Target: a density of 13.032 g/cm³ for WMo2 (Fmmm), give or take 0.010 g/cm³. The setting to find is the strain along [001] under uniaxial stress. Calculations are done with EAM in LAMMPS. The available settings are 0, +1.5, +3 and +4.5 %. There are no runs at any other setting.

First run, at 0 %: 13.196 g/cm³. The value so far is too high. Since stretching a crystal usually lowers its density, the next setting to try is +1.5 %, on the side that this points to. It gives 13.114 g/cm³. A straight line through the last two runs reaches the target at about +3.0 %. The nearest available setting is +3 %, which gives 13.027 g/cm³. That meets the target of 13.032 g/cm³ within the tolerance, which ends the search.

The table lists every run described above, in the order in which they were made.

```
strain (%)  density (g/cm³)
0                    13.196
1.5                  13.114
3                    13.027
```